We looked for the biaxial strain in the (001) plane that brings the density of AuBr (P4_2/ncm) to 8.318 g/cm³ (tolerance 0.010 g/cm³), calculating with SevenNet-0+D3(BJ) in SevenNet 0.13.0. We can carry out calculations at -1.6, -0.8, 0, +0.8 and +1.6 %, and at no other settings.

At 0 % the result is 8.437 g/cm³.

At this stage the value is too high. Given that stretching a crystal usually lowers its density, the next setting is +0.8 %, at 8.376 g/cm³.

A straight line through the last two runs reaches the target at about +1.56 %. The nearest available setting is +1.6 %, which gives 8.319 g/cm³.

Close enough to 8.318 g/cm³, so the search is complete.